Objective: find the strain along [100] under uniaxial stress at which the volume per atom of VWO4 (Cmmm) reaches 10.351 Å³, within 0.007 Å³. Method: PBEsol calculations in VASP 6.6.1. The accessible settings are limited to -3, -2, -1 and 0 %.

Starting at 0 %, the calculation gives 10.398 Å³. Stretching a crystal usually gives it more volume. With the value too high, this points to -2 % as the next setting. Result: 10.306 Å³. From a straight line through the two latest results, the target falls at roughly -1.0 %. The closest available setting is -1 %. It yields 10.350 Å³. The target of 10.351 Å³ is met within tolerance, and the search stops here.